The aim is to find which of 9 crystals of space group Pbam has a band gap of 2.5 eV, within 0.1 eV, calculating one candidate at a time with PBE in SIESTA. Listed here is mean nearest-neighbour distance for the candidates, as found in earlier calculations.

| candidate | mean nearest-neighbour distance (Å) |
|---|---|
| Ba2PbO4 | 2.3884 |
| Na2MnCl4 | 2.6289 |
| Ca2SnO4 | 2.1985 |
| Ca2PbO4 | 2.2734 |
| BaTa2O6 | 2.0284 |
| Ta2O5 | 1.8707 |
| Nb2O5 | 1.8632 |
| Ba2SnO4 | 2.2990 |
| Sr2HfO4 | 2.2274 |

For crystals of space group Pbam, earlier results indicate that band gap mostly falls where mean nearest-neighbour distance is larger. The search uses this to pick candidates.

The search begins with Ba2PbO4, which gives 0.9 eV. The value lies below the target. A candidate with a smaller mean nearest-neighbour distance is needed. Ta2O5, at 1.8707 Å, gives 2.9 eV. Next, BaTa2O6 is chosen, since its mean nearest-neighbour distance of 2.0284 Å lies nearest to the 1.9742 Å given by a straight line through the last two results. It gives 2.8 eV. Since the result is too high, Ca2SnO4 is chosen next for its larger mean nearest-neighbour distance of 2.1985 Å, and it gives 2.5 eV. That matches 2.5 eV closely enough, so the search stops after four runs.